Which biaxial strain in the (0001) plane gives HfZn2SnO6 (R3) a mean nearest-neighbour distance of 2.0187 Å, to within 0.0020 Å? PBE runs in SIESTA 5.4.2 settle this. Only the settings -2, -1, 0, +1 and +2 % are available for runs.

The search starts at 0 %, which gives 2.0367 Å. The result so far is too high. As stretching a crystal usually moves its atoms apart, the search moves to −2 %, which yields 2.0181 Å. The result is close enough to 2.0187 Å, and the search is complete after two runs. By interpolation, the setting for exactly 2.0187 Å is about −1.94 %.